**Data for crystals that contain magnesium: locating a given maximum zone-centre phonon frequency without LO shift**

The aim is to find which of 10 crystals that contain magnesium has a maximum zone-centre phonon frequency without LO shift of 288.95 cm⁻¹, to within 20.00 cm⁻¹. The maximum zone-centre phonon frequency without LO shift is calculated with PET-OMat-S in UPET 0.3.1, one candidate at a time.

For each candidate, the mean nearest-neighbour distance is already known from previous calculations and is tabulated below.

| candidate | structure | mean nearest-neighbour distance (Å) |
|---|---|---|
| MgFeCuMo | P4mm | 2.612 |
| Mg2NbAlS6 | R3 | 2.390 |
| Mg2Bi | P6/mmm | 3.123 |
| MgCd2Ag | Heusler | 2.964 |
| BaMgTa2N4 | I-4m2 | 2.158 |
| Mg3Zn5SeS7 | P3m1 | 2.391 |
| Ca3Mg | Fm-3m | 3.589 |
| Mg5HgTe4Se2 | P3m1 | 2.716 |
| MgGeN2 | P-6m2 | 2.047 |
| MgMnSeS | Pmm2 | 2.474 |

Previous work on crystals that contain magnesium shows that a larger mean nearest-neighbour distance usually goes with a lower maximum zone-centre phonon frequency without LO shift. Within crystals that contain magnesium, this serves as a guide when choosing which candidate to calculate. The search starts with Mg3Zn5SeS7, which gives 383.18 cm⁻¹. This is too high, so the next candidate has a larger mean nearest-neighbour distance: MgFeCuMo, with 2.612 Å. It gives 279.72 cm⁻¹. The crystal sought has therefore been found, after two runs.